The thickness of a film with (110) faces at which ZnTe (zinc blende) reaches a target ionisation energy

For ZnTe (zinc blende), we search for the thickness of a film with (110) faces that gives an ionisation energy of 5.30 eV within 0.01 eV. The calculations use LDA in GPAW. The available settings are 4.2, 6.4, 8.5 and 10.6 Å, and no others.

We start at 6.4 Å and obtain 5.33 eV.

Since the result is too high and one run does not fix the direction, a second run follows at 4.2 Å. It gives 5.47 eV.

We reverse direction and run at 10.6 Å, since the last step leads away from the target. This yields 5.27 eV.

Between 6.4 Å and 10.6 Å the result passes the target, so we run at 8.5 Å next. This gives 5.30 eV.

This is close enough to the target of 5.30 eV, which ends the search after four runs.